For Tl3PBr6 (Fm-3m), the pressure giving a minimum direct gap of 0.48 eV within 0.03 eV is sought by calculation (PBE, VASP). Available settings for the runs: 0, 0.5, 1 and 1.5 GPa. No other values can be run.

At 0 GPa the first run gives 0.67 eV.

The starting setting was the end of the available range, and its value was too high. The search can move in one direction only. Next: 0.5 GPa, giving 0.53 eV.

The step was in the right direction but fell short. At 1 GPa the result is 0.40 eV.

Between 0.5 GPa and 1 GPa there is no further setting, and the target 0.48 eV lies between their results without either being within tolerance. Nearest result: 0.53 eV, from 0.5 GPa. Estimated crossing by straight line: about 0.69 GPa.